## Finding the strain along [010] under uniaxial stress that gives Fe4Co (Fmmm) a chosen uniaxial stress

We want to know at which strain along [010] under uniaxial stress the uniaxial stress of Fe4Co (Fmmm) comes to -5.621 GPa, allowing a deviation of 0.600 GPa. Calculations with MACE-MPA-0 in MACE give the answer. Calculations are available at -2, -1, +1 and +2 % and at no other settings.

The first run, at +1 %, gives 2.840 GPa.

We know that more stretching needs more tensile stress. With the current value too high, this points to -2 % as the next setting, which gives -5.434 GPa.

This is within the tolerance, so the search ends after two runs.